The objective is a band gap of 1.814 eV for GaIn3O6 (R3), to within 0.030 eV, by adjusting the biaxial strain in the (0001) plane. Each run is an r2SCAN calculation in VASP 6.6.1. Only the following settings can be evaluated: -1, 0, +1 and +2 %.

An initial run is made at 0 % and gives 2.010 eV. The value is too high, and one run alone does not indicate the direction of change. A second run at +2 % gives 1.754 eV.

The target lies between the results at 0 % and +2 %, so the next run is made at +1 %, between the two. It gives 1.891 eV. Although the results for +1 % and +2 % enclose the target of 1.814 eV, neither lies within the tolerance, and no setting between them is available. The closest result is 1.754 eV, obtained with +2 %. A linear estimate puts the required setting at about +1.6 %.

For reference, the complete set of runs is tabulated below in the sequence in which they were carried out.

```
strain (%)  band gap (eV)
0                   2.010
2                   1.754
1                   1.891
```